### Matching a required band gap among crystals of space group R3m

The search covers 11 crystals of space group R3m for a band gap of 0.55 eV ± 0.10 eV. Each candidate is calculated separately with PBE in Quantum ESPRESSO 7.5.

The table lists the formation energy of every candidate, taken from earlier calculations.

```
candidate,formation energy (eV/atom)
CrAgSe2,-0.3604
GaAgSbCl,-0.3206
NbAlSiC,-0.2100
ScZnInO4,-2.1725
InB6Sb7,0.3798
Sr2ClF3,-3.5503
Al4BiAs3O12,-1.9739
Ga4As3P,-0.3619
Y2Sc2GaN5,-1.3820
CoNiSi2Bi2,0.1970
AlIn4Sb4As,-0.1393
```

The choice is guided by earlier results for crystals of space group R3m: where the formation energy is higher, the band gap is mostly smaller.

1. First run: GaAgSbCl, giving 0.38 eV.
2. The result is below target. Next is Ga4As3P, with a lower formation energy of -0.3619 eV/atom, giving 0.40 eV.
3. To raise the value, Y2Sc2GaN5 (formation energy -1.3820 eV/atom, so lower) is tried: 0.44 eV.
4. The value is too low. Al4BiAs3O12, whose formation energy is lower at -1.9739 eV/atom, gives 3.41 eV.

The search rule, applied to the data collected, narrows the required formation energy to between -1.9739 eV/atom and -1.3820 eV/atom. None of the candidates still untested lies inside these limits. Y2Sc2GaN5 came closest, with 0.44 eV. The search is therefore stopped without a crystal that meets the target of 0.55 eV.